**Finding the shear strain between [100] and [001] that gives Si4SnC5 (I-4m2) a chosen mean nearest-neighbour distance**

The task is to find the shear strain between [100] and [001] at which the mean nearest-neighbour distance of Si4SnC5 (I-4m2) reaches 1.9091 Å, within 0.0009 Å. We answer this with PBEsol+D3 calculations in SIESTA 5.4.2. The workflow can run calculations only at 0, +1.8, +3.6 and +5.4 %.

We start at 0 % and obtain 1.9277 Å. With the first result too high and the first setting already at the edge of the range, there is only one direction left to search. Running +1.8 % next gives 1.9213 Å. The linear estimate from the last two runs is about +5.2 %, so the next run is at +5.4 %, the nearest available setting. It gives 1.9088 Å. With that, the target is reached within the tolerance and the workflow stops.

Here is the full list of runs, kept in the same order as they were made.

| strain (%) | mean nearest-neighbour distance (Å) |
|---|---|
| 0 | 1.9277 |
| 1.8 | 1.9213 |
| 5.4 | 1.9088 |